Which of 13 crystals of space group I-4 comes to a formation energy of −0.26 eV/atom, within 0.03 eV/atom, was determined through successive PBEsol calculations in VASP 6.6.1, one candidate per run.

Earlier calculations give the mean nearest-neighbour distance for each candidate, as shown below.

```
candidate	mean nearest-neighbour distance (Å)
LiCdPS4	2.1704
Ga5Sb4N	2.3070
MgZnGaAgS4	2.3345
ZnCdSnPbAs4	2.5374
ScSbO4	1.8900
ZnAgAuGeTe4	2.6533
NbPS4	2.1616
GaCu2BiSe4	2.4557
Al2GaInN4	1.9340
Na2SbPN4	1.8919
Li2CdSiSe4	2.3942
ZnGa2S4	2.2899
Cd4HgSe5	2.6389
```

Among crystals of space group I-4, a larger mean nearest-neighbour distance has in earlier results mostly gone with a higher formation energy, which served as a guide in choosing the next candidate.

The search begins with ZnCdSnPbAs4, which gives −0.03 eV/atom.

Too high a value calls for a smaller mean nearest-neighbour distance, so GaCu2BiSe4, with 2.4557 Å, follows and gives −0.27 eV/atom.

This crystal is therefore the one that was sought, and the search ended there.